The pressure at which SrAg2Si2 (I4/mmm) attains a mean nearest-neighbour distance of 2.6293 Å, within 0.0020 Å, is sought through calculations with MACE-MPA-0 in MACE 0.3.16. Results are available solely for 0, 1, 2, 3 and 4 GPa.

A first calculation at 2 GPa yields 2.6498 Å. The value so far is too high. Since pressure usually brings the atoms closer together, the next run uses 3 GPa, which gives 2.6393 Å. A linear estimate places the target at about 4.0 GPa. The run at the nearest setting, 4 GPa, yields 2.6294 Å. The result matches the target of 2.6293 Å within the tolerance, so the search ends after three runs.

The runs are tabulated below in order of execution.

```json
[
  {"pressure (GPa)": 2, "mean nearest-neighbour distance (Å)": 2.6498},
  {"pressure (GPa)": 3, "mean nearest-neighbour distance (Å)": 2.6393},
  {"pressure (GPa)": 4, "mean nearest-neighbour distance (Å)": 2.6294}
]
```